A search over the pressure for a target lattice parameter c of AlP (wurtzite)

At which pressure does AlP (wurtzite) attain a lattice parameter c of 6.3710 Å within 0.0020 Å? I address this question with MACE-MPA-0 in MACE. The settings available to me were 0, 0.5, 1 and 1.5 GPa, and I have no results in between.

I begin at 0 GPa, where I find 6.3831 Å. At this point my result was too high. It is known that pressure usually shortens the lattice parameters, so the next setting I chose was 0.5 GPa, and it yielded 6.3723 Å. This matches the target of 6.3710 Å within the tolerance, so I stopped the search after two runs.